## Finding the biaxial strain in the (0001) plane at which Al3In4As4P3 (R3m) reaches a target strain normal to the plane

We want a strain normal to the plane of -0.544 % for Al3In4As4P3 (R3m), within 0.050 %. The setting to change is the biaxial strain in the (0001) plane. All runs are PBE calculations in CP2K 2026.2. The available settings are -1, -0.5, +0.5 and +1 %. Runs at any other setting are not possible.

At +0.5 %, the first run gives -0.261 %. So far the result is too high. Because a crystal that is stretched in a plane usually gets thinner across it, the next setting is +1 %. It gives -0.514 %. That is within the tolerance, so the search stops here.